Which pressure gives MoN (NiAs type) a volume per atom of 9.95 Å³? The tolerance is 0.01 Å³. Runs with optB86b-vdW in VASP 6.6.1 settle this. The permitted settings are 0, 2.5, 5, 7.5 and 10 GPa. Runs at other settings are not possible.

A first calculation at 5 GPa yields 9.81 Å³.

It is known that pressure lowers the volume per atom. The value reached so far is too low. The next run therefore uses 2.5 GPa. Its result is 9.88 Å³.

A straight line through the last two runs reaches the target at about 0.0 GPa. The nearest available setting is 0 GPa. It gives 9.95 Å³.

The result matches the target of 9.95 Å³ within the tolerance. The search stops after three runs.

The following table records each run described above, from first to last.

\begin{tabular}{lr}
\hline
pressure (GPa) & volume per atom (Å³) \\
\hline
5 & 9.81 \\
2.5 & 9.88 \\
0 & 9.95 \\
\hline
\end{tabular}